To find which of 9 crystals that contain titanium came to a density of states near the Fermi level of 0.84 states/eV per atom, within 0.02 states/eV per atom, candidates were calculated singly in GPAW with SCAN. The geometries used here came from an earlier relaxation with r2SCAN.

The candidates are listed below with their known mean atomic mass.

| candidate | mean atomic mass (u) |
|---|---|
| ZrTiSi (R3m) | 55.7 |
| TiGe2 (P6_222) | 64.4 |
| La3TiO6 (P-62m) | 56.1 |
| TiGe2 (Fddd) | 64.4 |
| TiNb2Cu6Pt (P4mm) | 81.0 |
| Y3TiO6 (P-62m) | 41.1 |
| ZrTiN2 (P-6m2) | 41.8 |
| TiSb (P6_3/mmc) | 84.8 |
| TiTaCoRu (P4mm) | 97.2 |

The search was guided by a trend seen earlier for crystals that contain titanium: where the mean atomic mass was higher, the density of states near the Fermi level was mostly higher as well.

The first candidate was TiSb, whose density of states near the Fermi level came out as 1.35 states/eV per atom. To bring the value down, ZrTiSi was calculated next, its mean atomic mass being 55.7 u and thus lower. The result was 0.45 states/eV per atom. Too low. The search moved to a higher mean atomic mass and chose TiNb2Cu6Pt, at 81.0 u, which gave 0.78 states/eV per atom. The search stopped at this point. Its guiding rule, applied to the results obtained so far, pointed to a mean atomic mass between 81.0 u and 84.8 u. No untried candidate had a mean atomic mass in that interval. The nearest value found was 0.78 states/eV per atom, for TiNb2Cu6Pt.